The task is to find the strain along [001] under uniaxial stress at which ScAlInN3 (Imm2) has a band gap of 1.644 eV, within 0.008 eV. Calculations with AM05, run in SIESTA 5.4.2, provide the answer. The atomic positions and cell shapes were taken from PBEsol relaxations done beforehand. The available runs cover 0, +0.8, +1.6 and +2.4 % and nothing in between.

Starting from 0 %, the calculation gives 1.818 eV. The search began at one boundary of the settings, where the value proved too high. Moving to the only side left, it tries +0.8 % and finds 1.761 eV. Treating the change between the last two runs as linear, we expect the target near +2.44 %. The run at +2.4 %, the nearest available, gives 1.649 eV. The run at +2.4 % gives 1.649 eV, close enough to 1.644 eV, and the search ends after three runs.

The following table collects each run described so far, from first to last.

| strain (%) | band gap (eV) |
|---|---|
| 0 | 1.818 |
| 0.8 | 1.761 |
| 2.4 | 1.649 |